### Finding a suitable cohesive energy among crystals that contain phosphorus

I wanted to find out which of 11 crystals that contain phosphorus had a cohesive energy of 5.0 eV/atom, within 0.1 eV/atom. The candidates were calculated one at a time with AFQMC in the unnamed code with VASP 6.6.1. For the geometry, structures that had previously been relaxed with r2SCAN were used. The known mean atomic mass of the candidates is listed in the next table.

```
candidate          mean atomic mass (u)
B2AsP (Cm)                           32
InPSe2S2 (C2)                        61
GaP (zinc blende)                    50
ZnAlPSe (R3m)                        51
AlInBP3 (Cm)                         41
Na3P (ReO3 type)                     25
BP (wurtzite)                        21
AlP (P4_2/mnm)                       29
NaPN2 (I-42d)                        20
BP (zinc blende)                     21
B6SbP5 (P31m)                        28
```

For crystals that contain phosphorus, earlier results had shown that a higher mean atomic mass mostly went with a lower cohesive energy. The next candidate was chosen with this in mind.

1. For the first candidate, AlInBP3, the cohesive energy was 4.1 eV/atom.
2. The value was too low. The next candidate therefore had a lower mean atomic mass: B6SbP5, with 28 u, which gave 5.0 eV/atom.

This matched the target of 5.0 eV/atom, and the search was stopped.